**Searching crystals of space group P4/mmm that contain oxygen for a target band gap**

One at a time, 12 crystals of space group P4/mmm that contain oxygen are calculated with AM05 in ABINIT until one shows a band gap of 1.916 eV, within 0.100 eV. The structures used here had been relaxed beforehand with PBE. The following table gives the known mean atomic mass of each candidate.

| candidate | mean atomic mass (u) |
|---|---|
| ZrHfO4 | 56 |
| LiScNb2O6 | 33 |
| ZrTiPb2O6 | 65 |
| KScNb2O6 | 37 |
| HfTiPb2O6 | 74 |
| CaHfSO2 | 57 |
| NaScNb2O6 | 35 |
| CaTi2PbO6 | 44 |
| CaTi2SnO6 | 35 |
| Ca2ZrTiO6 | 32 |
| Ba2SrHf3O9 | 69 |
| TiSnPb2O6 | 68 |

Since earlier results for crystals of space group P4/mmm that contain oxygen show a higher mean atomic mass mostly going with a larger band gap, the candidates are chosen accordingly. The search starts with NaScNb2O6, which gives 0.000 eV. That is too low, so a crystal with a higher mean atomic mass comes next: ZrTiPb2O6, whose mean atomic mass is 65 u. It gives 1.710 eV. By a linear estimate from the last two results, the target corresponds to a mean atomic mass of about 69 u. The closest remaining candidate, Ba2SrHf3O9 at 69 u, gives 3.572 eV. Linear estimation from the last two results suggests a mean atomic mass of about 65 u. Nearest among those left is TiSnPb2O6, with 68 u, which gives 1.856 eV. The crystal thus meets the target within the tolerance, and the search ended.